### Searching among films that contain nitrogen for a chosen electron affinity

Here we search 11 films that contain nitrogen for an electron affinity of 3.05 eV, allowing 0.07 eV. The calculations use PBE in GPAW 26.7.0 and treat one candidate at a time. We take the crystal structures as relaxed earlier with LDA.

For reference, we list the band gap of each candidate. These values come from earlier calculations.

```
candidate	crystal structure	film	band gap (eV)
Si15Sb2N18(0001)	–	7 Å, Sb at the surface	1.577
ScAlN2(110)	P4/mmm	6.4 Å	1.343
BN(11-20)	wurtzite	5.1 Å	3.937
Si15P2N18(0001)	–	7 Å, P at the surface	1.479
AlN(10-10)	wurtzite	5.4 Å	2.603
Si2N2O(010)	Cmc2_1	5.5 Å	2.933
Si3N4(0001)	–	7 Å, N at the surface	1.919
Ga3As2N(10-10)	–	10 Å, N at the surface	0.232
Al2Ga2In2As5N(11-20)	–	8 Å, N at the surface	1.020
Si15As2N18(0001)	–	7 Å, As at the surface	1.223
Al4As3N(10-10)	–	14 Å, N at the surface	1.030
```

In earlier results for films that contain nitrogen, crystals whose band gap is larger mostly have an electron affinity that is smaller. This gives us a reasonable order in which to try the candidates.

The first candidate is Si15As2N18(0001), and its electron affinity comes out as 4.10 eV. This is too high, so we turn to a crystal with a larger band gap: AlN(10-10), whose band gap is 2.603 eV. It gives 3.02 eV. This crystal is the one we were looking for, so the search ends here.